For MgCd3Cu2O6 (P3m1), the density depends on the biaxial strain in the (0001) plane. This search finds the biaxial strain in the (0001) plane that gives a density of 5.713 g/cm³, within 0.008 g/cm³. The calculations are done with PET-OMat-S in UPET 0.3.1. Runs are possible only at the following settings: -0.8, 0, +0.8 and +1.6 %.

Run one uses 0 %. It yields 5.770 g/cm³. The current value is too high. It is known that stretching a crystal usually lowers its density. The search therefore moves to +1.6 %, which gives 5.689 g/cm³. A linear estimate from the last two runs puts the target near +1.13 %. The closest setting that can be used is +0.8 %. It gives 5.729 g/cm³. Between +0.8 % and +1.6 % there is no further setting to try. The target of 5.713 g/cm³ falls between their two results, but both miss the tolerance. The best available setting is +0.8 %, which gives 5.729 g/cm³. A linear estimate puts the target at roughly +1.12 %.